Calculations with PBEsol in VASP are used to find which of 10 crystals of space group C2/m has a density of 6.11 g/cm³ to within 0.20 g/cm³, treating one candidate at a time. The mean atomic mass is already known for each candidate and is listed in the following table.

```
candidate     mean atomic mass (u)
NiRuMo                       85.24
In2BiSbSe4                  109.53
PdPtTe4                     135.32
Co2NiIrSi8                   49.45
La4B2O5                      59.75
Al5Ag                        40.46
Li3Mn3SbO8                   29.03
ZrNb5N6                      53.32
Al3GaCu4O8                   33.30
Ge3Sb2Te3Se3                 98.28
```

The choice of the next candidate is guided by earlier results for crystals of space group C2/m, in which a higher mean atomic mass is mostly accompanied by a higher density.

1. Beginning with Al5Ag, the calculation yields a density of 4.12 g/cm³.
2. To bring the result up, a candidate with a higher mean atomic mass is needed. The next calculation is for La4B2O5, with a mean atomic mass of 59.75 u, and gives 7.04 g/cm³.
3. From the last two results, a straight line gives a mean atomic mass of about 53.61 u as the estimate for the target. The candidate closest to it among those remaining is ZrNb5N6 (53.32 u), for which the calculation gives 8.27 g/cm³.
4. The result for ZrNb5N6 departs from the expected trend and lies further from the target. This indicates that the mean atomic mass alone does not govern the outcome. The search proceeds nonetheless. To bring the result down, a candidate with a lower mean atomic mass is needed. The next calculation is for Co2NiIrSi8, with a mean atomic mass of 49.45 u, and gives 6.20 g/cm³.

This crystal is therefore the one sought, and the search ends here.